Which of 12 point defects in crystals that contain tungsten had a change in volume per atom of 1.05 %, within 0.20 %? To find out, we calculated the change in volume per atom of one candidate at a time, using PBE+D3(BJ) in GPAW. For each candidate, the distance to the site's neighbours was available from earlier calculations, and we gathered these values into the table below.

```
candidate    crystal structure                      defect  mean distance to neighbours (Å)
W4TeS7                    P3m1                      25% Bi                           2.7012
WMo2SeS5                  P3m1  Al-doped, cell of 36 atoms                           2.3975
WMoSe2S2                 P-6m2  Br-doped, cell of 24 atoms                           2.6468
WTeSe                     P3m1  Nb-doped, cell of 36 atoms                           2.5872
NbWSe4                   P-6m2  In-doped, cell of 24 atoms                           2.6984
WMo3Se8                  P-6m2  Sc-doped, cell of 36 atoms                           2.6182
W3MoSe3S5                   Cm  As-doped, cell of 24 atoms                           2.5422
NbWSe2S2                  P3m1                      25% Cl                           2.5165
WSnSe2S2                  P3m1  Mo-doped, cell of 24 atoms                           2.5227
W3MoSeS7                  P3m1  Sb-doped, cell of 48 atoms                           2.7720
Ta2W2Te3Se5               P3m1  As-doped, cell of 36 atoms                           2.5887
WMoSe3S                   P3m1   P-doped, cell of 24 atoms                           2.4293
```

Our choice was guided by earlier results for point defects in crystals that contain tungsten. In those, a larger distance to the site's neighbours had mostly come with a larger change in volume per atom.

The search started with As-doped W3MoSe3S5. The calculation gave -0.93 %. We were below the target. Following the rule of thumb, we tried Sc-doped WMo3Se8, whose distance to the site's neighbours of 2.6182 Å is larger. The result was 1.21 %. Its result fell within the tolerance of the target, and we ended the search after two runs.